## Which biaxial strain in the (001) plane gives ZnGa2S4 (I-4) the wanted minimum direct gap

Target: a minimum direct gap of 3.502 eV for ZnGa2S4 (I-4), within 0.004 eV. The biaxial strain in the (001) plane is varied. Runs use HSE06@PBE in GPAW. Relaxation of the structures was done earlier, with r2SCAN. Runs are available only at -2, -1, 0, +1 and +2 %.

First run: 0 %, giving 3.473 eV.

This is below the target. To find the direction, a second run is made at +1 %. It gives 3.396 eV.

The last step moved away from the target. A run on the other side, at -1 %, gives 3.494 eV.

Still short of the target, in the right direction. The next run is at -2 %, giving 3.503 eV.

This meets the target. At -2 % the value is 3.503 eV. The search took four runs.

For exactly 3.502 eV, interpolation between runs gives about -1.89 %.

The table below gives every run described above, in order.

| strain (%) | minimum direct gap (eV) |
|---|---|
| 0 | 3.473 |
| 1 | 3.396 |
| -1 | 3.494 |
| -2 | 3.503 |